Matching a target longitudinal speed of sound within a set of crystals of space group C2/m

Here the aim was a longitudinal speed of sound of 5.0 km/s, within 0.2 km/s, among 12 crystals of space group C2/m. Each candidate was calculated in turn at the PET-OMAD-S level in UPET.

For each candidate, the table below lists the volume per atom from earlier calculations.

| candidate | volume per atom (Å³) |
|---|---|
| TiSn3Se4S4 | 23.68 |
| Nb3CN2 | 10.73 |
| TaNbW2 | 16.52 |
| HfMo3N4 | 10.26 |
| ZnIn | 20.29 |
| Sc2GaCu3O6 | 12.02 |
| Pb5Se3S2 | 27.32 |
| TaNb3V2C6 | 10.31 |
| NaLi2Y3S6 | 20.50 |
| Zr6CN5 | 11.94 |
| In2CoAg3O6 | 13.22 |
| NaTlSb2Te4 | 31.69 |

Earlier results for crystals of space group C2/m show that those with a larger volume per atom mostly have a lower longitudinal speed of sound, and this trend guided the choice of candidates.

We began with Zr6CN5, whose longitudinal speed of sound comes out as 7.6 km/s. With the value above the target, we turned to NaLi2Y3S6, whose volume per atom is larger at 20.50 Å³, giving 5.0 km/s. With this result within the tolerance, the crystal meets the target of 5.0 km/s, and no further candidates were examined.